# Searching crystals that contain copper for a wanted density

Here we search 12 crystals that contain copper for one whose density comes to 15.7 g/cm³ within 0.2 g/cm³. Calculations with SevenNet-0 in SevenNet are run for one candidate at a time.

For each candidate we already know the mean atomic mass, as the following table shows.

| candidate | structure | mean atomic mass (u) |
|---|---|---|
| CuIr | WC type | 127.9 |
| Cu5AuBr6 | P3m1 | 82.8 |
| Al5CoCu3 | P2/m | 42.7 |
| Mg5Cu2O7 | I4/mmm | 25.8 |
| Co3Ni4Cu | P2/m | 59.4 |
| CaCuS2 | P4/mmm | 41.9 |
| GaCdCuS3 | Cm | 57.0 |
| InNiCuPd | Pmmm | 85.9 |
| InCu2BO4 | I-4 | 39.6 |
| NiCu | C2 | 61.1 |
| Al2NiCu | Cm | 44.1 |
| CuRh2Mo2 | I4mm | 92.3 |

A useful guide here comes from earlier results for crystals that contain copper. In these, a higher mean atomic mass is mostly found together with a higher density, and we chose candidates accordingly. We start with CaCuS2. Its density is 3.5 g/cm³. That is too low. The next candidate should have a higher mean atomic mass, so we choose CuIr, with 127.9 u, and obtain 15.7 g/cm³. That matches the target of 15.7 g/cm³, and so this crystal is the one sought. The search took two runs in total.